**Searching among crystals that contain sulfur for a crystal with a chosen mean nearest-neighbour distance**

The search covers 13 crystals that contain sulfur and looks for a mean nearest-neighbour distance of 2.489 Å, allowing 0.030 Å. Candidates are calculated singly with PBE, using Quantum ESPRESSO. Each candidate's mean atomic mass is already known and serves as a guide. The values are listed below.

```
candidate   structure  mean atomic mass (u)
Pd4Te3S5           R3                  80.7
Co2SeS          P-6m2                  57.2
Rh2S3            R-3c                  60.4
SnPb4Se3S2       R-3m                 124.9
La4SeS3         Pm-3m                  91.3
NaLiSO           P3m1                  19.5
Ca6Ge2SO        Fm-3m                  43.4
Pb2SeS           Pmm2                 131.4
SnPbSeS        P4/mmm                 109.2
ZnHgS2            R3m                  82.5
BeAu4S6          R-3m                  89.9
TaCu3Se2S2       Cmm2                  74.2
SnPb3Te3S      P4/mmm                 144.4
```

For crystals that contain sulfur, a higher mean atomic mass has mostly been found together with a larger mean nearest-neighbour distance in earlier results. The search uses this to decide which candidate to calculate next.

Starting the search, SnPbSeS is calculated first and gives 3.014 Å. With the last result too high, Co2SeS is chosen next for its lower mean atomic mass of 57.2 u. Its calculation gives 2.370 Å. A straight line through the last two results puts the target at a mean atomic mass of about 66.8 u. Of the remaining candidates, Rh2S3 comes closest with 60.4 u, and it gives 2.361 Å. Contrary to the rule of thumb, Rh2S3 lands further from the target, so the mean atomic mass cannot be the only factor. The search goes on. Since the result lies below the target, a crystal with a higher mean atomic mass is taken next: Pd4Te3S5, at 80.7 u, which gives 2.498 Å. This crystal is therefore the one the search was looking for, and the search ends after four runs.